### Search over pressure for a target width of the top valence band in MgSe (rock salt)

At what pressure does the width of the top valence band of MgSe (rock salt) come to 2.76 eV, within 0.02 eV? To answer this, we ran calculations with PBE in the unnamed code at a sequence of settings. Only the settings 0, 1.5, 3 and 7.5 GPa were available for runs, and no values between them have been computed.

The first run, at 0 GPa, gave 2.45 eV.

Since the first result was too low and had come from a setting at the edge of the range, every remaining candidate lay on a single side of it. The search moved to 3 GPa, and this run gave 2.59 eV.

Drawing a straight line through the two most recent results puts the target near 6.6 GPa. We therefore chose 7.5 GPa, which is as close as the settings allow, and found 2.76 eV.

Since this is within the tolerance, the search was complete.